This section searches 10 crystals that contain gallium for one with a band gap of 1.637 eV within 0.100 eV. Each candidate's band gap is calculated in turn with r2SCAN, using the unnamed code.

Earlier calculations give the following values of volume per atom for the candidates.

| candidate | volume per atom (Å³) |
|---|---|
| AlGa2Cd3Bi3Te3 (Cm) | 33.595 |
| Sc2GaCu (P4/mmm) | 17.908 |
| Y2AlGaO6 (R3) | 10.558 |
| Al2GaSb3 (P3m1) | 29.265 |
| Sc2GaIn2N5 (Cm) | 11.514 |
| GaWB (Cmcm) | 11.595 |
| GaIn3Cd2O8 (R-3m) | 13.248 |
| Lu2Ga8Pd (P4/mmm) | 17.892 |
| Sc3ZnGaCdO8 (R3m) | 12.060 |
| GaAgO2 (R-3m) | 11.967 |

Earlier results for crystals that contain gallium show that those with a larger volume per atom mostly have a smaller band gap, and this guides the choice of candidates.

First to be calculated is Y2AlGaO6, with a band gap of 5.738 eV. Since the result is above the target, Al2GaSb3 is chosen next for its larger volume per atom of 29.265 Å³. Its result is 0.875 eV. This is too low, so a crystal with a smaller volume per atom comes next: Sc2GaCu, whose volume per atom is 17.908 Å³. It gives 0.000 eV. The result for Sc2GaCu moved away from the target, against the rule of thumb, so the volume per atom is evidently not the only factor. The search continues. With the value below the target, a candidate with a smaller volume per atom is needed, and Sc2GaIn2N5 (11.514 Å³) gives 2.127 eV. Drawing a straight line through the two latest results gives a volume per atom of about 12.987 Å³. GaIn3Cd2O8, with 13.248 Å³, is the nearest of those remaining and gives 1.614 eV. That matches the target of 1.637 eV to within tolerance, so this crystal is the one sought, found after five runs.